At which biaxial strain in the (0001) plane does the volume per atom of AlInP2 (P3m1) come to 24.26 Å³, within 0.02 Å³? Runs with GFN1-xTB in tblite were made to find out. The set of settings was fixed in advance at -0.5, 0, +0.5 and +1 %, so runs could be made at these values only.

A first run at 0 % gave 23.93 Å³.

So far the value had been too low. It is known that stretching a crystal usually gives it more volume. On that basis +1 % was chosen next, and it gave 24.25 Å³. This was within the tolerance, and the search ended after two runs.